For La2Ru6SiGe3 (P-6m2), the biaxial strain in the (0001) plane was sought at which the volume per atom equalled 16.51 Å³ to within 0.03 Å³. All runs used PBEsol in GPAW. Runs were restricted to -3.6, -2.4, -1.2 and 0 %.

Run one was done at -1.2 % and gave 16.72 Å³. It was known that stretching a crystal usually gives it more volume. As the current value was too high, the search moved to -2.4 %, which gave 16.49 Å³.

The tolerance was met, and the search ended here. Interpolated between the runs, exactly 16.51 Å³ would have been reached at about -2.30 %.